### A target minimum direct gap among crystals of space group Cm

Goal: among 16 crystals of space group Cm, find one whose minimum direct gap is 2.55 eV within 0.10 eV. Method: PBEsol calculations in CP2K, one candidate after another.

The following table gives the formation energy of the candidates, taken from earlier calculations.

```
candidate	formation energy (eV/atom)
LuScTa2O8	-3.24
Pt2Sn2SeS7	-0.44
AlGa2BN4	-0.76
Ge2Bi2Te5	-0.10
AlGaIn2S5O	-0.88
ZrHf2Pb3O9	-2.62
KYHg2Cl8	-1.36
ZrTi2Pb3O9	-2.41
Al4Sb2AsP	-0.26
ZrHfGe2O8	-2.51
Rb3TaNb2O9	-2.58
Al2Ga3InP6	-0.43
Al3Ga2InN6	-0.92
Al2Ga3InAs6	-0.31
Lu2AlGaS5O	-1.64
Sc2AlInN4	-1.26
```

Among crystals of space group Cm, a higher formation energy mostly goes with a smaller minimum direct gap, as earlier results show. We use this to choose among the candidates.

The first calculation is for Al4Sb2AsP and gives 0.94 eV. Too low. Following the rule of thumb, we pick Lu2AlGaS5O, with a lower formation energy of -1.64 eV/atom. The result is 0.89 eV. Here the rule of thumb fails. The result for Lu2AlGaS5O moved away from the target, so the formation energy is not the whole story. We keep searching. To raise the result, we choose a lower formation energy. The candidate LuScTa2O8 (-3.24 eV/atom) gives 3.75 eV. Linear estimate: a formation energy of about -2.57 eV/atom. Nearest candidate left: Rb3TaNb2O9, with -2.58 eV/atom. Result: 2.57 eV. No further crystals need to be checked, because this result is within the tolerance. This crystal is the one that was looked for.